At which share of S replaced by O does the density of Zn2AlAgS4 (I-42m) reach 4.4 g/cm³, within 0.1 g/cm³? Calculations with PBEsol in the unnamed code answer this. At settings other than 0, 25, 50, 75 and 100 %, no runs can be done.

With 50 % as the starting point, the value is 4.8 g/cm³. Since the value is too high and a single run cannot tell the direction, 0 % is tried next, giving 4.1 g/cm³. By a linear estimate, the target lies at about 21 %. Running at the nearest setting, 25 %, yields 4.4 g/cm³. This falls within the tolerance, so the search for 4.4 g/cm³ ends with three runs.